# Matching a prescribed maximum zone-centre phonon frequency without LO shift within a set of crystals that contain potassium

Which of 11 crystals that contain potassium has a maximum zone-centre phonon frequency without LO shift of 97.40 cm⁻¹, within 20.00 cm⁻¹, is settled here by calculating the candidates one after another with PBE in Quantum ESPRESSO. From earlier calculations, the bulk modulus is available for every candidate. These values appear in the table that follows.

```
candidate	bulk modulus (GPa)
KNiF3 (cubic perovskite)	75.52
KAgSnF6 (F-43m)	34.84
KTlBr2 (P-3m1)	14.51
KYF4 (R-3m)	49.05
KTlI2 (P-3m1)	12.36
KMgH3 (cubic perovskite)	35.20
KSrBr3 (P4/mbm)	17.29
KTaO3 (cubic perovskite)	186.99
K5ICl4 (P4/mmm)	13.02
KAgSiF6 (F-43m)	38.59
KTlCl2 (P-3m1)	17.78
```

Within crystals that contain potassium, earlier results show that the maximum zone-centre phonon frequency without LO shift is mostly higher where the bulk modulus is higher. This tendency guides the selection.

With KNiF3 as the first candidate, the result is 371.30 cm⁻¹. Too high a result points to a lower bulk modulus, and KAgSnF6, at 34.84 GPa, is calculated next, yielding 519.74 cm⁻¹. Moving away from the target, the result for KAgSnF6 runs against the rule of thumb, and bulk modulus evidently is not all that counts. The search goes on. Since the value is too high, a crystal with a lower bulk modulus is chosen next. This is KTlI2, with 12.36 GPa, and it gives 107.51 cm⁻¹. Here the tolerance is met, and this crystal is the one that was looked for.